We look for a band gap of 2.211 eV, within 0.080 eV, among 15 crystals that contain selenium. Each candidate gets its own PBE0@PBE calculation in GPAW 26.7.0. Before these calculations, the structures had been relaxed with PBE.

The following table gives the mean atomic mass, known in advance, for all candidates:

```json
[
  {"candidate": "KNaLi2Se2", "structure": "P4mm", "mean atomic mass (u)": 38.98},
  {"candidate": "ZnCd2Se3", "structure": "I-4m2", "mean atomic mass (u)": 87.85},
  {"candidate": "Be2Cd2TeSe3", "structure": "Pmm2", "mean atomic mass (u)": 75.92},
  {"candidate": "MgCd5Te5Se", "structure": "Cm", "mean atomic mass (u)": 108.61},
  {"candidate": "ZnCdSeS", "structure": "Pmm2", "mean atomic mass (u)": 72.21},
  {"candidate": "Zn2SeS", "structure": "P6_3mc", "mean atomic mass (u)": 60.45},
  {"candidate": "Pb4SeS3", "structure": "Pm-3m", "mean atomic mass (u)": 125.49},
  {"candidate": "ZnAg2SiSe4", "structure": "I-4", "mean atomic mass (u)": 78.14},
  {"candidate": "Mg5CdTe5Se", "structure": "P31m", "mean atomic mass (u)": 79.24},
  {"candidate": "Zn4TeSe2S", "structure": "P3m1", "mean atomic mass (u)": 72.39},
  {"candidate": "AlAgSe2", "structure": "I-42d", "mean atomic mass (u)": 73.20},
  {"candidate": "MgZnSeS", "structure": "R3m", "mean atomic mass (u)": 50.18},
  {"candidate": "LiInSe2", "structure": "Pna2_1", "mean atomic mass (u)": 69.93},
  {"candidate": "Zr3HfSe8", "structure": "Amm2", "mean atomic mass (u)": 90.33},
  {"candidate": "PbSe", "structure": "rock salt", "mean atomic mass (u)": 143.09}
]
```

We rely on a trend seen in crystals that contain selenium. There, the band gap is mostly smaller when the mean atomic mass is higher. The trend applies only to crystals that contain selenium.

We start with Mg5CdTe5Se, which gives 3.422 eV.

This is too high. The next candidate should have a higher mean atomic mass. Pb4SeS3, at 125.49 u, gives 1.499 eV.

Drawing a straight line through the last two points gives a mean atomic mass near 108.37 u. MgCd5Te5Se, at 108.61 u, is the nearest remaining choice. It yields 2.215 eV.

This crystal is the one we were looking for. The search ends after three runs.